Question: which of 12 crystals of space group R-3c reaches a volume per atom of 12.43 Å³, within 0.20 Å³? Candidates are taken one by one and calculated with SevenNet-0+D3(BJ) in SevenNet 0.13.0. The mean atomic mass of each candidate is already known and is listed below.

| candidate | mean atomic mass (u) |
|---|---|
| LuScO3 | 53.6 |
| YAlO3 | 32.8 |
| LaLuO3 | 72.4 |
| CaCO3 | 20.0 |
| LiBiO3 | 52.8 |
| Ga2O3 | 37.5 |
| LaInO3 | 60.3 |
| CdSe3C | 72.3 |
| LiNbO3 | 29.6 |
| TaCuO3 | 58.5 |
| NaSr3BiO6 | 53.7 |
| NaSr3SbO6 | 45.8 |

In previous results for crystals of space group R-3c, the volume per atom is mostly larger when the mean atomic mass is higher. That trend guides which candidate to try.

We start with LuScO3. Its volume per atom comes out as 13.08 Å³. That is above the target, so the next candidate has a lower mean atomic mass: LiBiO3, at 52.8 u. It gives 12.33 Å³. Since this lies within the tolerance, the search ends with this crystal.